Finding the thickness of a film with (110) faces that gives GaP (zinc blende) the wanted ionisation energy

The question is at which thickness of a film with (110) faces the ionisation energy of GaP (zinc blende) reaches 5.43 eV, within 0.02 eV. I answered it with PBEsol+SOC calculations in GPAW. Before these calculations, the structures had been relaxed with PBE, which is another method. The calculations can only be done at 3.9, 7.8, 11.7 and 15.6 Å. Any answer has to come from that set.

The first setting tried is 11.7 Å, which gives 5.36 eV. That's too low, and from one run there's no telling which way to go, so the second run is at 15.6 Å. It gives 5.33 eV. That went the wrong way, so the next setting is 3.9 Å, on the opposite side. It comes out at 5.66 eV. With the target bracketed by 3.9 Å and 11.7 Å, the next setting is 7.8 Å, between them. That gives 5.42 eV. The search ends at 7.8 Å, with 5.42 eV against 5.43 eV, after four runs in total.

The table below gathers every run from the steps above, in chronological order.

\begin{tabular}{lr}
\hline
thickness (Å) & ionisation energy (eV) \\
\hline
11.7 & 5.36 \\
15.6 & 5.33 \\
3.9 & 5.66 \\
7.8 & 5.42 \\
\hline
\end{tabular}